The question here is which of 12 crystals that contain calcium has an effective electron mass of 0.63 mₑ, to within 0.02 mₑ. We calculate the effective electron mass for one candidate at a time with LDA in GPAW. From previous calculations, the band gap of each candidate is as follows.

| candidate | band gap (eV) |
|---|---|
| Ca2AsCl (R-3m) | 0.99 |
| BaCaHf2O6 (P4/mmm) | 3.53 |
| Ca2FeH6 (Fm-3m) | 1.32 |
| CaLiP (P-62m) | 1.20 |
| CaMgSi2O6 (C2/c) | 5.30 |
| Na2Ca3Te4 (P-43m) | 2.82 |
| Ca3PN (Pm-3m) | 0.63 |
| Ca4SiBr4 (P-43m) | 0.44 |
| CaTiO3 (cubic perovskite) | 1.88 |
| Ca2MgC3N6 (C2/m) | 3.53 |
| CaMgO2 (R-3m) | 4.29 |
| Ca2MgCdSi4O12 (C2) | 4.28 |

Among crystals that contain calcium, a larger band gap has mostly gone with a larger effective electron mass in earlier results. We use this to choose the next candidate. A first calculation, for CaMgO2, yields an effective electron mass of 0.68 mₑ. Since the value is too high, a crystal with a smaller band gap comes next. That is Ca2MgC3N6, at 3.53 eV, and it yields 0.62 mₑ. This is the crystal in question, found after two runs.